We want a crystal with a volume per atom of 13.18 Å³, give or take 0.70 Å³, from a set of 12 crystals of four elements. Each candidate gets its own vdW-DF-cx calculation in SIESTA 5.4.2.

The mean atomic mass of every candidate is already known and listed below.

```
candidate           mean atomic mass (u)
Cs2NaLaCl6 (Fm-3m)                 64.04
LiTlSO (P4/nmm)                    64.84
KLiNb2O6 (R3)                      32.78
TiPtTe2S2 (P2/m)                   93.71
NaGa2TlTe4 (I422)                 109.65
V3Au2TeS6 (P-62m)                  72.23
Al2CuAgTe4 (I-4)                   91.97
Ti2AlCo2Ir (Amm2)                  72.13
InBSbN (P-6m2)                     65.35
HgSnPb3S5 (I4mm)                  110.12
Ca2ScTaO6 (P4/mmm)                 40.21
Co2NiPdGe4 (Pm)                    71.69
```

Earlier results for crystals of four elements show that those with a higher mean atomic mass mostly have a larger volume per atom. We use this to choose the next candidate. For LiTlSO, the first candidate, the calculation gives 16.41 Å³. The result is too high. We move to Ca2ScTaO6, whose mean atomic mass is lower at 40.21 u, and get 12.81 Å³. This is the crystal we were looking for, so the search stops here.